Here's the question. At what strain along [001] under uniaxial stress does the minimum direct gap of MgO (rock salt) reach 9.795 eV, within 0.010 eV? We answer it with CAM-B3LYP calculations in VASP 6.6.1. We didn't relax the structures in this step. They'd been relaxed with r2SCAN before. The choices are -2, -1, 0, +1 and +2 %. Those are the only settings we can run.

First run: +1 %. Result: 9.885 eV. We're above the target. Which way to move? One run can't say. So we try +2 %, and get 9.793 eV.

That is close enough to 9.795 eV. The search is done after two runs. For exactly 9.795 eV, interpolation between the runs gives about +1.98 %.